## Gap between filled and empty levels of CaMo2PbO8 (I-4) as a function of share of O replaced by Cl

This section determines the share of O replaced by Cl at which the gap between filled and empty levels of CaMo2PbO8 (I-4) reaches 0.487 eV, within 0.030 eV. The question is answered by calculations with PBEsol in the unnamed plane-wave code. Results can be obtained at 0, 3.12, 6.25 and 12.5 %, and at no other settings.

An initial calculation at 0 % yields 2.668 eV. The search began at the edge of the range of settings, where the computed value proved too high. All remaining candidates lie on a single side, and among them 3.12 % is examined next, with a result of 0.472 eV. With this result the target of 0.487 eV is met within the tolerance, and the search is complete. Interpolation between the runs places the exact value of 0.487 eV at about 3.10 %.